The goal is a minimum direct gap of 5.87 eV for ZrO2 (P4_2/nmc), within 0.01 eV. We look for the strain along [110] under uniaxial stress that gives it. The runs use G0W0@LDA in ABINIT 10.8.3. The geometries were fixed in advance. They had been relaxed with PBEsol. Nothing between the listed points is computed. The available settings are 0, +1, +2 and +3 %.

At +2 %, the first run gives 5.68 eV. The result is too low. We need a second point to see the trend. At 0 % we get 5.86 eV. That is close enough to the target. The search took two runs.